Finding the biaxial strain in the (0001) plane that gives ScInN2 (P3m1) a chosen Debye temperature

Our target is a Debye temperature of 398.88 K for ScInN2 (P3m1), with a tolerance of 0.50 K. The setting we vary is the biaxial strain in the (0001) plane, and each run uses PBEsol in Quantum ESPRESSO. The available settings are -3, -2, -1 and 0 %. Calculations at any other setting cannot be requested.

The search begins with a run at 0 %, which gives 407.66 K. The first run used the setting at one end of the available range, and its result was too high. That leaves only the settings on one side, so the workflow moves on to -1 %, which gives 407.63 K. We moved in the right direction but are not there yet. Going further, to -2 %, gives 404.39 K. A linear estimate based on the last two runs points to about -3.7 %. At -3 %, the closest setting available, we obtain 398.63 K. This meets the target: at -3 % the value is 398.63 K. The search took four runs.